### A crystal with a set minimum direct gap among crystals with the antifluorite structure

Which of 10 crystals with the antifluorite structure has a minimum direct gap of 2.24 eV, within 0.09 eV? Minimum direct gap is calculated one candidate at a time with AM05 in VASP 6.6.1.

Each candidate already has a calculated mean nearest-neighbour distance, listed below.

```
candidate,mean nearest-neighbour distance (Å)
K2O,2.7729
Na2Se,2.9520
Rb2O,2.9336
K2Se,3.3328
Be2C,1.8685
Li2S,2.4677
Mg2C,2.3503
Li2Se,2.5943
Li2O,1.9982
Rb2Se,3.4855
```

For crystals with the antifluorite structure, earlier results link a larger mean nearest-neighbour distance mostly to a smaller minimum direct gap, which guides the next choice.

Beginning with Be2C, the result is 4.08 eV.

To bring the result down, K2O was tried, having a larger mean nearest-neighbour distance of 2.7729 Å. It gives 2.43 eV.

The last two results, joined by a straight line, reach the target at a mean nearest-neighbour distance of approximately 2.8770 Å. The next candidate is therefore Rb2O (2.9336 Å), giving 2.19 eV.

This crystal meets the target of 2.24 eV within tolerance. Search ends.